For BaSrBi6 (P4/mmm), I searched for the share of Bi replaced by Sb that gives a density of 7.374 g/cm³ within 0.200 g/cm³, using calculations with PBE in SIESTA. The settings available to me were 0, 16.7, 50, 83.3 and 100 %, and no others.

I began with a run at 100 %, which gave 6.479 g/cm³. I began with the extreme setting, but the value it gave was too low. All remaining settings lay on one side of it. With 83.3 % I obtained 6.940 g/cm³.

I had moved in the right direction but was still short of the target, so my next run was at 50 %, further along. The result was 7.845 g/cm³. My search ended without a suitable setting. The target of 7.374 g/cm³ falls between the results of 50 % and 83.3 %, and since these are neighbours, there is nothing in between to try. The closest result is 6.940 g/cm³, for 83.3 %. Interpolating linearly, I would expect the target at about 67 %.